A target density among crystals that contain iridium

Which of 12 crystals that contain iridium has a density of 8.624 g/cm³, within 0.600 g/cm³? Candidates are calculated one at a time, using PET-OMat-S in UPET.

For every candidate, the mean atomic mass is already known:

| candidate | mean atomic mass (u) |
|---|---|
| LaLuIr6B4 (P6/mmm) | 125.9 |
| Al6CoIr5 (Cmmm) | 98.5 |
| Al5Cu2IrRu (Pmm2) | 61.7 |
| Fe3PdIr3 (R3) | 121.5 |
| HfIr3 (Cu3Au type) | 188.8 |
| NiIrGe2 (P2_1/c) | 99.0 |
| Ni3IrSi2 (P-3m1) | 70.7 |
| Al3NiCuIr (P4mm) | 65.9 |
| TiNiIrRu (P4mm) | 100.0 |
| Sr3Ir2S7 (C2/m) | 72.6 |
| Ti3Ir3Si2Ge (P-62m) | 94.3 |
| Pt7Ir (Cmmm) | 194.7 |

The choice is guided by earlier results for crystals that contain iridium. There, a higher mean atomic mass usually means a higher density.

1. The first candidate is TiNiIrRu. Its density comes out at 12.015 g/cm³.
2. The value lies above the target. A candidate with a lower mean atomic mass is needed. Ni3IrSi2, at 70.7 u, gives 10.104 g/cm³.
3. The result exceeds the target. So the search moves to a lower mean atomic mass, picking Al5Cu2IrRu (61.7 u). The result is 6.182 g/cm³.
4. Linear estimate for the mean atomic mass: about 67.3 u. Nearest remaining candidate: Al3NiCuIr, at 65.9 u. Result: 8.407 g/cm³.

This is the crystal that was looked for. The search took four runs.